## Selecting from crystals of space group R-3m by elastic constant C33

We look for a crystal among 13 crystals of space group R-3m whose elastic constant C33 is 396.9 GPa, to within 10.0 GPa. Each candidate is calculated in turn with PBEsol, using SIESTA.

The table below gives the mean nearest-neighbour distance of the candidates, as obtained in earlier calculations.

<table>
<tr><th>candidate</th><th>mean nearest-neighbour distance (Å)</th></tr>
<tr><td>SrNiF6</td><td>1.89</td></tr>
<tr><td>BP</td><td>1.88</td></tr>
<tr><td>ZnSnTe2</td><td>2.96</td></tr>
<tr><td>Ca2PI</td><td>2.95</td></tr>
<tr><td>Ba2PBr</td><td>3.23</td></tr>
<tr><td>ZnAu3</td><td>2.74</td></tr>
<tr><td>NaAsSe2</td><td>2.79</td></tr>
<tr><td>BaSrF4</td><td>2.53</td></tr>
<tr><td>NaN3</td><td>1.53</td></tr>
<tr><td>Ba2PI</td><td>3.29</td></tr>
<tr><td>Sn2SeS</td><td>2.92</td></tr>
<tr><td>AuPt</td><td>2.82</td></tr>
<tr><td>Sc2In3N5</td><td>2.28</td></tr>
</table>

For crystals of space group R-3m, previous results indicate that the elastic constant C33 is mostly lower where the mean nearest-neighbour distance is larger. This trend is used to choose candidates. The search begins with BaSrF4. Its calculated elastic constant C33 is 109.7 GPa. The result lies below the target. We therefore move to a smaller mean nearest-neighbour distance and calculate BP (1.88 Å), which yields 392.2 GPa. The search is complete after two runs, with this crystal as the result.